# Determination of the strain along [110] under uniaxial stress at which ZrNbO4 (P4/mmm) attains a given density

The density of ZrNbO4 (P4/mmm) is to be brought to 6.31 g/cm³, with a tolerance of 0.01 g/cm³, by varying the strain along [110] under uniaxial stress. All values are obtained from PBE calculations in CP2K. Only a limited set of settings is available for the calculations, namely 0, +1.2, +2.4 and +3.6 %.

First, the calculation is carried out at +2.4 %. The result is 6.27 g/cm³. The next setting is fixed by the observation that stretching a crystal usually lowers its density. As the present value is too low, the run is made at 0 %. It gives 6.36 g/cm³.

If the last two points are joined by a straight line, the target is met at roughly +1.3 %. At +1.2 %, the nearest setting that can be used, the result is 6.31 g/cm³. The result agrees with the target within the tolerance, so the search is stopped after three runs.